BN (wurtzite): finding the strain along [11-20] under uniaxial stress that gives a chosen band gap

The task is to find the strain along [11-20] under uniaxial stress that gives BN (wurtzite) a band gap of 4.788 eV, to within 0.010 eV. The band gap is calculated with LDA (VWN) in FLEUR. The crystal structures had been relaxed beforehand with a different method, PBE. Runs are possible at -2.4, -1.6, -0.8 and 0 % and at no other setting.

Starting at 0 %, we obtain 4.992 eV. With the first run at the edge of the range and its value too high, one side of the range is closed. The next run is at -0.8 %. Its value is 4.928 eV. By a linear estimate, the target lies at about -2.55 %. The closest setting we can use is -2.4 %, which gives 4.781 eV. This meets the target of 4.788 eV within the tolerance. The search stops after three runs.